The task is to find, among 10 crystals that contain platinum, one with a shortest interatomic distance of 2.49 Å to within 0.01 Å. Candidates are calculated one by one with PBEsol in the unnamed code. The mean atomic mass of each candidate is already known and is listed below.

| candidate | mean atomic mass (u) |
|---|---|
| AlPt (P2_13) | 111.0 |
| YPt3 (Cu3Au type) | 168.5 |
| ScPt (CsCl type) | 120.0 |
| SnPt (NiAs type) | 156.9 |
| PtSb2 (Pa-3) | 146.2 |
| Fe3PtN (Pm-3m) | 75.3 |
| Cu3Pt (Cu3Au type) | 96.4 |
| Hg4Pt (Im-3m) | 199.5 |
| Sn2Pt (Fm-3m) | 144.2 |
| ZrPt3 (P6_3/mmc) | 169.1 |

Among crystals that contain platinum, a higher mean atomic mass has mostly gone with a larger shortest interatomic distance in earlier results, and the choice is guided by this. The first calculation, for Sn2Pt, yields 2.79 Å. The value lies above the target, so AlPt, whose mean atomic mass of 111.0 u is lower, is calculated next, giving 2.60 Å. A straight line through the last two results puts the target at a mean atomic mass of about 91.8 u. Of the candidates left, Cu3Pt comes nearest (96.4 u), and it gives 2.59 Å. The result exceeds the target. The next candidate is therefore Fe3PtN, whose mean atomic mass is lower at 75.3 u, and it yields 1.90 Å. The mean atomic mass of the wanted crystal should lie between 75.3 u and 96.4 u, on the evidence of the results so far and the rule behind the search. No untried candidate is to be found there, so the search stopped after four runs. The nearest result was 2.59 Å, for Cu3Pt.